The question addressed here is which of 17 films that contain oxygen has an electron affinity of 2.363 eV, within 0.200 eV. The electron affinity is calculated with PBEsol in Quantum ESPRESSO 7.5, one candidate at a time. Prior to these calculations, all structures were relaxed with PBE. Values of the band gap, known from earlier calculations, are tabulated below for all candidates.

| candidate | crystal structure | film | band gap (eV) |
|---|---|---|---|
| SnSiO4(100) | – | 9 Å, O at the surface | 1.82 |
| CaSc2CO2(100) | I4/mmm | 3.9 Å | 0.57 |
| Zr2Ti2SO7(100) | – | 8 Å, S at the surface | 2.72 |
| Sr2SO(11-20) | R-3m | 5.9 Å | 1.48 |
| KAlMo2O8(10-10) | P-3m1 | 9.7 Å | 0.59 |
| MgSiO3(0001) | R-3 | 9.1 Å | 4.08 |
| ZrGeSeO3(001) | – | 11 Å, Se at the surface | 0.25 |
| TiO2(100) | – | 9 Å, O at the surface | 2.41 |
| LaNbSi2O8(100) | I-4m2 | 10.4 Å | 2.38 |
| Na2Nb2SeO5(10-11) | – | 9 Å, Se at the surface | 2.44 |
| MgO(110) | zinc blende | 8.2 Å | 2.74 |
| Sr2ZrHfO6(001) | P2_1/c | 5.9 Å | 3.20 |
| In2O3(0001) | R-3c | 4.9 Å | 1.12 |
| Si2Ge3O10(001) | – | 7 Å, Si at the surface | 0.56 |
| Al3InO6(100) | – | 12 Å, In at the surface | 3.01 |
| ScAlO3(001) | C2/m | 19.2 Å | 3.79 |
| ZrTiO4(100) | I-4m2 | 3.9 Å | 3.54 |

Earlier results for films that contain oxygen show that those with a larger band gap mostly have a smaller electron affinity. This guides the choice of candidates.

1. The first crystal calculated is In2O3(0001), with the result 4.566 eV.
2. This is too high, so a crystal with a larger band gap is taken next: MgO(110), whose band gap is 2.74 eV. It gives 2.749 eV.
3. A straight line through the last two results puts the target at a band gap of about 3.08 eV. Of those left, Al3InO6(100) comes nearest (3.01 eV), and it gives 3.600 eV.
4. The result for Al3InO6(100) does not follow the rule of thumb, as it moved away from the target. The band gap is therefore not all that matters, and the search is continued. With the value too high, MgSiO3(0001) is chosen next for its larger band gap of 4.08 eV. Its result is 1.123 eV.
5. A straight line through the last two results puts the target at a band gap of about 3.54 eV. Of the remaining candidates, ZrTiO4(100) comes nearest (3.54 eV), and it gives 3.696 eV.
6. A straight line through the last two results puts the target at a band gap of about 3.82 eV. ScAlO3(001) comes nearest among those left, at 3.79 eV. It gives 2.335 eV.

This identifies the crystal sought, after six runs.